Among 8 crystals of space group P-42m that contain nitrogen, a crystal with a minimum direct gap of 2.928 eV (tolerance 0.040 eV) is sought. Candidates are calculated one after the other with PBE using FLEUR. Prior to these calculations, all structures were relaxed using PBEsol. For each candidate, the mean atomic mass is available in advance, as shown below.

| candidate | mean atomic mass (u) |
|---|---|
| YAl2GaN4 | 33.6 |
| Y2ScAlN4 | 38.2 |
| Al2GaInN4 | 36.8 |
| YAlGa2N4 | 38.9 |
| ScGaB2N4 | 24.0 |
| YAl2InN4 | 39.2 |
| ScAl2GaN4 | 28.1 |
| ScAlGa2N4 | 33.4 |

The choice is guided by earlier results for crystals of space group P-42m that contain nitrogen, in which the minimum direct gap is mostly smaller where the mean atomic mass is higher.

The search is begun with YAl2InN4, for which 1.916 eV is obtained. The value falls short of the target. Next, ScAlGa2N4 is chosen for its lower mean atomic mass (33.4 u), and 2.939 eV is obtained. The search is ended here, since this crystal is the one sought. It was found after two runs.